At which thickness of a film with (001) faces does the band gap of CdO (rock salt) reach 0.24 eV, within 0.01 eV? Calculations with r2SCAN in VASP 6.6.1 are used to answer this. Calculations are available at 7.1, 9.4, 11.8 and 14.1 Å and at no other settings.

At 7.1 Å, the starting point, the result is 0.27 eV. Too high a value from the first run, made at the end of the available range, leaves only one direction open. The next run therefore uses 11.8 Å and gives 0.20 eV. Since the results at 7.1 Å and 11.8 Å bracket the target, 9.4 Å, which lies between them, is tried next, giving 0.25 eV. Since this falls within the tolerance, the search is complete.